The aim is to find the biaxial strain in the (001) plane that brings the minimum direct gap of FeS2 (Pnnm) to 0.86 eV, to within 0.02 eV. Calculations use PBE in VASP. We can run at -1.5, 0, +1.5 and +3 % only.

First, at 0 %: 1.18 eV. This lies above the target. A second run at +1.5 % sets the direction and gives 1.01 eV. From a straight line through the two latest results, the target should lie near +2.8 %. The closest setting, +3 %, gives 0.86 eV. The target of 0.86 eV is thus met within the tolerance after three runs.